**Finding a crystal with a wanted band gap among crystals that contain lanthanum**

Using LDA in VASP, we will calculate the band gap of 15 crystals that contain lanthanum one by one until we find one at 3.351 eV, allowing a deviation of 0.200 eV. The structures used here were relaxed beforehand with a different method, PBEsol.

The mean atomic mass of each candidate is already known, as listed in the table below.

```
candidate	structure	mean atomic mass (u)
RbLaS2	R-3m	72.1
LaFeSi	P4/nmm	74.3
La2TiZnO6	Fm-3m	48.7
LaRu2BiO6	R32	64.6
NaLaZr2O6	Imm2	44.0
La4Y2O9	R3	58.5
LaScTa2O8	Cm	56.1
LaAgSO	P4/nmm	73.7
LaCrGe3	P6_3/mmc	81.8
LaGa2	P6/mmm	92.8
BaLaBiCl8	C2	69.9
La2AlGaO6	I4/m	47.1
NaLaO2	R-3m	48.5
NaLaHf2O6	I-42m	61.5
LaYSi2O7	C2	36.0
```

Earlier results for crystals that contain lanthanum show that those with a higher mean atomic mass mostly have a smaller band gap. We can use this to guide the choice.

1. As a first try, NaLaZr2O6 gives 3.736 eV.
2. Because the result is too high, we choose La2AlGaO6, whose mean atomic mass of 47.1 u is higher. Its result is 3.464 eV.

Here we have found the crystal we wanted, after two runs.